## A search over biaxial strain in the (100) plane for a chosen mean nearest-neighbour distance of Ta2O5 (Cmmm)

For Ta2O5 (Cmmm), the question was at which biaxial strain in the (100) plane its mean nearest-neighbour distance would equal 1.928 Å, to within 0.001 Å. Runs with PET-MAD-S 1.6+D3(BJ) in UPET 0.3.1 were made to answer it. Runs were possible at -0.5, 0, +0.5 and +1 % and at no intermediate or further settings.

Starting at +0.5 %, the first result was 1.935 Å.

At this stage the result was too high. It is known that stretching a crystal usually moves its atoms apart, so the search moved to 0 %. There the value was 1.931 Å.

A linear estimate from the last two runs put the target at about -0.38 %, so the next run was made at the nearest available setting, -0.5 %. It gave 1.928 Å.

This met the target within the tolerance, which concluded the search.